This entry records a search for the biaxial strain in the (100) plane that brings the in-plane stress of TiTa (P4/nmm) to 1.44 GPa, with a tolerance of 0.20 GPa. Each run uses SevenNet-l3i5 in SevenNet. The settings open to calculation are limited to -3, -1.5, +1.5 and +3 %.

The initial calculation, at -1.5 %, returns -0.99 GPa.

At this stage the result is too low. It is known that more stretching needs more tensile stress, so the search moved to +1.5 %, which gave 1.05 GPa.

The last step went the right way but not far enough, so the next run is at +3 %. It gives 2.00 GPa.

No setting meets the tolerance. The target of 1.44 GPa lies between the results for the neighbouring settings +1.5 % and +3 %, but neither is close enough. The nearer is +1.5 %, with 1.05 GPa, and a straight line between the two results reaches the target at about +2.1 %.